At which biaxial strain in the (0001) plane does the minimum direct gap of AlSb (wurtzite) come to 1.540 eV, within 0.040 eV? Calculations with HSE06@PBE, carried out in GPAW 26.7.0, are used to answer this. All calculations use crystal structures that had previously been relaxed with PBE. Calculations can be carried out only at the following settings: -2.4, -1.2, 0, +1.2 and +2.4 %.

Starting at +2.4 %, the calculation gives 1.066 eV.

The first run, at the extreme setting, gave a value that was too low, which leaves only one direction open. The run at 0 % comes next and yields 1.514 eV. The result agrees with the target of 1.540 eV within the tolerance, so the search is complete after two runs.